**Target elastic constant C12 in crystals of the Cu3Au type that contain palladium**

Which of 10 crystals of the Cu3Au type that contain palladium has an elastic constant C12 of 128.33 GPa, within 2.00 GPa? The elastic constant C12 is calculated with PBE in VASP, one candidate at a time. The table lists the formation energy of each candidate from earlier calculations.

| candidate | formation energy (eV/atom) |
|---|---|
| MnPd3 | -0.2305 |
| Cu3Pd | -0.1001 |
| Pd3Sn | -0.4998 |
| Pd3Pt | -0.0202 |
| NiPd3 | 0.0280 |
| Fe3Pd | 0.0680 |
| LiPd3 | -0.2670 |
| MgPd3 | -0.4722 |
| ScPd3 | -0.8397 |
| Pd3Rh | 0.0786 |

Earlier results for crystals of the Cu3Au type that contain palladium show that a higher formation energy mostly goes with a higher elastic constant C12. This guides the choice among these candidates. We start with Pd3Pt, which gives 171.21 GPa. Above target. We move to a lower formation energy and calculate Pd3Sn, at -0.4998 eV/atom. This gives 121.50 GPa. A straight line through the two latest results hits the target at a formation energy of roughly -0.4339 eV/atom. The best match left is MgPd3 with -0.4722 eV/atom. Its value is 117.17 GPa. With MgPd3, the value went the wrong way. The formation energy alone does not decide the outcome. We go on. Since the result is too low, the next choice is LiPd3, with a higher formation energy of -0.2670 eV/atom. The calculation gives 106.81 GPa. LiPd3 does not follow the rule of thumb. Its result lies further from the target. The formation energy is clearly not the only factor, and the search goes on. Since the result is too low, the next choice is Cu3Pd, with a higher formation energy of -0.1001 eV/atom. The calculation gives 128.35 GPa. This crystal is the one we were looking for. The search ends after five runs.